### The maximum zone-centre phonon frequency without LO shift of crystals of four elements: selection of a crystal with the wanted value

Which of 8 crystals of four elements has a maximum zone-centre phonon frequency without LO shift of 371.15 cm⁻¹, within 30.00 cm⁻¹? Candidates are calculated one after another with PET-OMat-S in UPET.

The following table gives the mean atomic mass of each candidate, known in advance.

| candidate | mean atomic mass (u) |
|---|---|
| AlIn2SbP2 (I4mm) | 73.4 |
| HfSi2GeO8 (P3m1) | 36.3 |
| LaLuTa2S8 (Cm) | 77.7 |
| GaIn3Bi3As (Pmm2) | 139.5 |
| Li2VSbO6 (P4/m) | 28.3 |
| Na2Al2SiSb (P4mm) | 41.6 |
| In3AgAs2Te2 (P-4m2) | 107.2 |
| MnFe2CoNi2 (P2/m) | 57.2 |

The choice is guided by a trend seen in earlier results for crystals of four elements: as the mean atomic mass rises, the maximum zone-centre phonon frequency without LO shift mostly falls.

A maximum zone-centre phonon frequency without LO shift of 181.05 cm⁻¹ is obtained for GaIn3Bi3As, the first candidate. The result is too low. In3AgAs2Te2, whose mean atomic mass is lower at 107.2 u, follows and gives 198.40 cm⁻¹. Since the value is too low, LaLuTa2S8 is calculated next for its lower mean atomic mass of 77.7 u. The result is 449.07 cm⁻¹. The search was ended without a match. From the results obtained and the rule applied in the search, the wanted crystal is expected to have a mean atomic mass between 77.7 u and 107.2 u, but none of the untried candidates falls in this range. The closest value was found for LaLuTa2S8, at 449.07 cm⁻¹.